This search looks for the biaxial strain in the (0001) plane that gives Zr4Al3 (P6/mmm) a mean nearest-neighbour distance of 2.822 Å. The tolerance is 0.001 Å. Each run uses CHGNet 0.3.0 in the chgnet package. Only -2.4, -1.2, 0, +1.2 and +2.4 % can be used. Other settings are not available for runs.

A first calculation at +1.2 % gives 2.819 Å.

So far the result is too low. Since stretching a crystal usually moves its atoms apart, the search moves to +2.4 %. That run gives 2.822 Å.

This is within the tolerance. The search ends.